Goal: a band gap of 0.43 eV, within 0.08 eV, among 13 films that contain gallium. The band gap comes from PBEsol calculations in Quantum ESPRESSO, one candidate at a time. Earlier calculations provide the mean nearest-neighbour distance for all candidates, listed here.

```
candidate           crystal structure                    film  mean nearest-neighbour distance (Å)
GaAlN2(100)                     P-4m2                  14.1 Å                               1.8882
Ga3InN4(010)                       Cm                   8.2 Å                               1.9268
ScAlGaN3(110)                    I4mm                   4.3 Å                               2.0310
Ga2Cu(001)                     P4/mmm                  17.3 Å                               2.5616
GaBP2(11-20)                     P3m1                   7.0 Å                               2.0278
Ba9GaIn2N9(0001)                    –  8 Å, In at the surface                               2.3232
GaInP2(11-20)                    P3m1                   8.0 Å                               2.3774
GaAgO2(10-10)                    R-3m                   3.5 Å                               1.9547
Al3GaIn2As3P3(010)                 Cm                   6.1 Å                               2.3984
GaRu3(100)                     I4/mmm                   5.6 Å                               2.5846
Sc2GaN3(001)                   I4/mmm                   6.6 Å                               2.0980
NbGaO4(001)                      C2/m                  12.6 Å                               1.8849
Zr2GaSb(010)                     Amm2                   5.8 Å                               2.7517
```

For films that contain gallium, earlier results suggest that a larger mean nearest-neighbour distance mostly goes with a smaller band gap, and the choice of candidates follows this. Starting with GaBP2(11-20), the band gap is 0.89 eV. Above target. The next choice is Sc2GaN3(001), with a larger mean nearest-neighbour distance of 2.0980 Å, giving 0.89 eV. The result is above the target. I turn to a crystal with a larger mean nearest-neighbour distance, Ba9GaIn2N9(0001) (2.3232 Å), which gives 0.61 eV. The last two results, on a straight line, call for a mean nearest-neighbour distance near 2.4680 Å. Al3GaIn2As3P3(010) comes closest with 2.3984 Å and gives 0.41 eV. The search is complete after four runs, since this crystal is the one that was looked for.